## Finding the biaxial strain in the (001) plane that gives NbSiAs (P4/nmm) a target c-axis Drude plasma energy

A c-axis Drude plasma energy of 2.16 eV, within 0.05 eV, is targeted for NbSiAs (P4/nmm) by varying the biaxial strain in the (001) plane. All runs were made in the unnamed code with PBEsol. It should be kept in mind that calculations are possible at -2, -1, 0, +1 and +2 % and at no other settings.

The initial run was done at 0 % and yields 1.89 eV.

Too low a value is obtained. To find the direction, a further run was made at +2 %, with a result of 2.29 eV.

From a straight line through the two most recent results, the target should be met near +1.4 %. The run was made at +1 %, the nearest possible setting, giving 2.05 eV.

Between the adjacent settings +1 % and +2 %, the result passes through the target of 2.16 eV, but both values miss it by more than the tolerance. The best available setting is therefore +1 %, with 2.05 eV. A linear estimate puts the crossing at about +1.5 %.